Searching crystals of space group R3m for a wanted volume per atom

Problem: which of 15 crystals of space group R3m has a volume per atom of 11.16 Å³, to within 0.70 Å³? We calculate the volume per atom with PBEsol in VASP, one candidate at a time. The mean atomic mass is already known for every candidate and is listed below.

```
candidate       mean atomic mass (u)
Lu2Pt2BiSb                    178.47
AgHgBr2                       117.07
GaIn3AsP3                      72.75
CdSiPbTe4                     122.58
Al2In3Sb4P                     91.64
Cs3RbAu7Sn2                   161.57
Ga4In4Bi3SbAs4                111.66
Zr4Te3SeS4                     79.58
TiCdAsP                        66.54
Al2Cd3O6                       44.29
GaAgSO                         56.41
Ga2B2Sb3P                      69.67
NiCu2Ag                        73.41
Ni2NF                          37.60
CdSnAsP                        84.25
```

In earlier work on crystals of space group R3m, crystals with a higher mean atomic mass mostly had a larger volume per atom. We rely on this trend, within crystals of space group R3m, to pick the next candidate. Starting with AgHgBr2, we find a volume per atom of 32.64 Å³. That is too high, so the next candidate has a lower mean atomic mass: Al2Cd3O6, with 44.29 u. It gives 12.48 Å³. A linear estimate from the last two points suggests a mean atomic mass near 39.52 u. The closest remaining candidate is Ni2NF, at 37.60 u, which gives 11.00 Å³. So this is the crystal we were looking for.